**Tuning the pressure of AgCl (rock salt) by uniaxial strain along z**

This workflow looks for the uniaxial strain along z that brings the pressure of AgCl (rock salt) to 1.42 GPa, allowing a deviation of 0.10 GPa, and answers the question with PBE calculations in the unnamed code. Runs are possible only at the following settings: -3, -2.5, -2, -1.5, -1, +0.5, +1, +1.5, +2 and +3 %.

Starting at +0.5 %, the workflow obtains -0.20 GPa. It is known that stretching a crystal lowers the pressure in it. With the value so far too low, the workflow continues on the side this indicates and calculates -3 %, which yields 1.47 GPa. With this, the target of 1.42 GPa is met within the tolerance, and no further runs are needed.